### Finding the strain along [0001] under uniaxial stress at which ZrHfSeS3 (P3m1) reaches a target volume per atom

This section seeks the strain along [0001] under uniaxial stress that brings the volume per atom of ZrHfSeS3 (P3m1) to 22.11 Å³, within 0.03 Å³. The calculations are done with PBE+D3(BJ) in VASP. Within this work, runs are possible at -1, 0, +1 and +2 % and at no other settings.

Starting at 0 %, the calculation gives 22.30 Å³.

It is known that stretching a crystal usually gives it more volume. With the present value too high, the next run therefore uses -1 %, which yields 22.11 Å³. This is within the tolerance, so the search ends here.